# Finding the pressure that gives GaAs (zinc blende) a chosen band gap

Which pressure brings the band gap of GaAs (zinc blende) to 1.444 eV, give or take 0.030 eV? Runs with G0W0@PBE in ABINIT settle it. These calculations start from structures that had already been relaxed with PBEsol. The available runs cover 0, 2, 4 and 6 GPa and nothing in between.

The search opens at 0 GPa, where the result is 0.990 eV.

With the first run at an extreme setting already falling short, the search can move in one direction only. It continues with 4 GPa and obtains 1.450 eV.

The value meets the target of 1.444 eV within the tolerance. The search is complete after two runs.